### Share of S replaced by Se and the volume per atom of SrS (rock salt)

The task is to find the share of S replaced by Se that brings the volume per atom of SrS (rock salt) to 30.563 Å³. A deviation of up to 0.200 Å³ is accepted. We use PBE in VASP. We can compute results at 0, 25, 50, 75 and 100 %, and at no other setting.

A first run at 50 % gives 29.588 Å³. The result falls short of the target. We need a second point to find the direction. At 0 % we get 27.841 Å³. Drawing a straight line through the last two results gives about 78 %. The run at 75 %, the nearest setting, yields 30.437 Å³. This is close enough to the target of 30.563 Å³. The search stops here.